At what strain along [001] under uniaxial stress does the volume per atom of InH2F (P4/mmm) reach 15.241 Å³, within 0.020 Å³? This is determined by calculations with PBEsol in Quantum ESPRESSO. The available settings are limited to -1.5, -0.75, 0, +0.75 and +1.5 %, and no runs can be made at other values.

The initial run at 0 % gives a value of 15.143 Å³. The value obtained is too low. Physically, stretching a crystal usually gives it more volume. The search accordingly proceeds to +0.75 %, with a result of 15.240 Å³. This agrees with the target of 15.241 Å³ within the tolerance. The search stops.